Calculations with PBE in the unnamed code are used to search 10 crystals of space group P4/mmm for one whose density comes to 5.1 g/cm³, allowing a deviation of 0.2 g/cm³, with one candidate calculated at a time. Each candidate's mean atomic mass is available beforehand and is given in the following table.

```json
[
  {"candidate": "Na2B5", "mean atomic mass (u)": 14.3},
  {"candidate": "RbReB2", "mean atomic mass (u)": 73.3},
  {"candidate": "AlGa2N2", "mean atomic mass (u)": 38.9},
  {"candidate": "SnTe3", "mean atomic mass (u)": 125.4},
  {"candidate": "CuH3", "mean atomic mass (u)": 16.6},
  {"candidate": "BaZr2O5", "mean atomic mass (u)": 50.0},
  {"candidate": "SiC3", "mean atomic mass (u)": 16.0},
  {"candidate": "InTe4", "mean atomic mass (u)": 125.0},
  {"candidate": "Ag2IBr", "mean atomic mass (u)": 105.6},
  {"candidate": "SiB5", "mean atomic mass (u)": 13.7}
]
```

The choice of candidates is guided by earlier results for crystals of space group P4/mmm, in which the density is mostly higher where the mean atomic mass is higher.

For the first candidate, SnTe3, the result is 6.3 g/cm³.

With the value too high, the next choice is RbReB2, which has a lower mean atomic mass of 73.3 u and gives 7.2 g/cm³.

Against the rule of thumb, RbReB2 takes the value further from the target, so the mean atomic mass evidently does not decide the outcome on its own. The search goes on from here. With the value too high, the next choice is CuH3, which has a lower mean atomic mass of 16.6 u and gives 5.2 g/cm³.

The search therefore ends with this crystal, which matches the target of 5.1 g/cm³ after three runs.